Finding a crystal with a chosen mean nearest-neighbour distance among crystals that contain strontium

The question here is which of 11 crystals that contain strontium has a mean nearest-neighbour distance of 2.849 Å, within 0.050 Å. We calculate the mean nearest-neighbour distance for one candidate at a time, using PBEsol in VASP.

Below are the candidates together with their known mean atomic mass.

```
candidate,mean atomic mass (u)
SrAl2SnO6 (R32),35.6
SrCa3 (P6_3/mmc),52.0
SrCaPd4As4 (C2/m),85.3
SrIn3 (Cu3Au type),108.0
SrLi2Ta2O7 (I4/mmm),47.9
Sr2InPd2 (C2/c),100.6
SrAgSBr (P4/nmm),76.9
SrCaTa2O6 (Imm2),58.6
KSrZrNbO6 (F-43m),40.7
BaSrZrHfO6 (R-3m),59.1
SrAl2Ga2 (P-3m1),56.2
```

For crystals that contain strontium, earlier calculations show that the mean nearest-neighbour distance is mostly larger where the mean atomic mass is higher. We made use of this trend when choosing candidates.

The search begins with SrAl2SnO6. Its mean nearest-neighbour distance is 1.962 Å. To bring the value up, we take SrAgSBr, which has a higher mean atomic mass (76.9 u). This gives 2.838 Å. This crystal therefore meets the requirement, which completes the search after two runs.